Target: a band gap of 1.29 eV, within 0.05 eV. Candidates: 11 crystals of space group P3m1. Each is calculated with HSE06+D3(BJ) in VASP, one at a time. All structures had first been relaxed using r2SCAN. Known values of the mean atomic mass for all candidates:

```
candidate,mean atomic mass (u)
In3P2N,70
In2SbP,96
Al2GaAs2P,51
Cd4TeSeS2,90
Zn4TeSeS2,67
ZnHgTeS,106
HgCdSe2,118
Al2InSbAs2,73
Hg4TeSeS2,134
Al2InSb2As,81
GaIn5P6,69
```

For crystals of space group P3m1, a higher mean atomic mass mostly goes with a smaller band gap. The choice of candidate follows this. In3P2N is calculated first. The band gap is 0.00 eV. This is too low. A crystal with a lower mean atomic mass is next: Al2GaAs2P, with 51 u. It gives 1.95 eV. The value is above the target, so we pick a higher mean atomic mass. GaIn5P6 has 69 u and gives 1.27 eV. This crystal is the one that was looked for.